Here it is shown how one of 15 films with (001) faces that contain oxygen can be found with an electron affinity within 0.1 eV of 4.5 eV. Each calculation is made with LDA in CP2K and covers a single candidate. For the relaxation of the crystal structures, which was done before these calculations, PBE had been used. Before the search is started, the known values of band gap for the candidates are listed, taken from earlier calculations.

```
candidate     crystal structure    film  band gap (eV)
KIO4(001)                I4_1/a   6.5 Å          2.761
Mg2ZnO3(001)               Immm  13.6 Å          1.229
MgSiO3(001)                C2/m  22.2 Å          2.429
ZrTiO4(001)                P2/c   5.2 Å          2.853
TiO2(001)                  Pnma  18.1 Å          2.332
ScGaO3(001)                C2/m  11.7 Å          2.306
ZrO2(001)              I4_1/amd  13.5 Å          2.911
PbSeO3(001)              P2_1/m   6.4 Å          3.567
MgGeO3(001)                C2/m   5.9 Å          2.059
MgTi2O5(001)               Cmcm   5.1 Å          2.600
Al2O3(001)                 C2/m  22.0 Å          2.678
MgTiO3(001)                C2/m  11.8 Å          2.280
Na2SO4(001)                Fddd  12.5 Å          4.421
La2SO6(001)                C2/c  16.1 Å          4.048
MgZnO2(001)            I4_1/amd   8.6 Å          1.174
```

Earlier results for films with (001) faces that contain oxygen show that those with a larger band gap mostly have a smaller electron affinity. This is used to guide the choice of the next candidate.

The first candidate is MgTiO3(001), for which an electron affinity of 6.1 eV is obtained. The result lies above the target. For this reason PbSeO3(001) is taken next, as its band gap is larger (3.567 eV). A value of 2.6 eV is obtained. By a linear estimate through the last two points, a band gap of about 2.868 eV would be needed. Of the candidates not yet calculated, ZrTiO4(001) comes nearest, at 2.853 eV, and its result is 3.7 eV. A straight line through the last two results puts the target at a band gap of about 2.334 eV. Of the remaining candidates, TiO2(001) comes nearest, with 2.332 eV, and gives 4.5 eV. This crystal is therefore the one that was looked for, and the search is complete.